We want the biaxial strain in the (001) plane at which TiNbGa2 (Pmmm) has a volume per atom of 15.78 Å³, to within 0.03 Å³, and we find it with SCAN calculations in VASP. Runs are possible at -2.25, -1.5, -0.75 and 0 %, and at no other settings.

The search opens at −1.5 %, with a result of 15.43 Å³. The value so far is too low. Since stretching a crystal usually gives it more volume, the next setting to try is −0.75 %, which gives 15.63 Å³. A linear estimate from the last two runs points to about −0.19 %. The nearest setting we can use is 0 %, and it gives 15.80 Å³. That is close enough, and the search ends.